For Ge (diamond), we look for the biaxial strain in the (111) plane that brings the maximum zone-centre phonon frequency without LO shift to 337.1 cm⁻¹, allowing a tolerance of 1.0 cm⁻¹. Each run is a calculation with Tersoff in LAMMPS. We should keep in mind that runs can only be made at the following settings: -1.6, -0.8, 0, +0.8 and +1.6 %.

We begin at 0 % and obtain 330.0 cm⁻¹. We are too low, but one run does not show which direction raises the value. A second run at +0.8 % gives 327.5 cm⁻¹. A straight line through the last two runs reaches the target at about -2.27 %. The nearest available setting is -1.6 %, and it gives 344.2 cm⁻¹. If we draw a straight line through the last two points, it meets the target near -0.58 %. We take -0.8 %, the closest setting we have, and obtain 337.1 cm⁻¹. The result is close enough to the target of 337.1 cm⁻¹, and no further runs are needed.